**Finding the pressure at which Zn2TeS (P3m1) attains a chosen lattice parameter a**

I sought the pressure at which the lattice parameter a of Zn2TeS (P3m1) reaches 4.0722 Å within 0.0020 Å, using PBE calculations in VASP 6.6.1. Calculations can be carried out only at the following settings: 0, 0.5, 1 and 1.5 GPa.

The first run, at 0 GPa, gave 4.1124 Å. It is known that pressure usually shortens the lattice parameters. As my value so far was too high, I moved to 0.5 GPa, where the calculation gave 4.0987 Å. The last two runs, joined by a straight line, point to about 1.47 GPa. At 1.5 GPa, the closest available setting, I obtained 4.0728 Å. This lies within the tolerance around the target of 4.0722 Å, so I ended the search after three runs.

For reference, I give every run in the following table, in the order in which it was performed.

| pressure (GPa) | a (Å) |
|---|---|
| 0 | 4.1124 |
| 0.5 | 4.0987 |
| 1.5 | 4.0728 |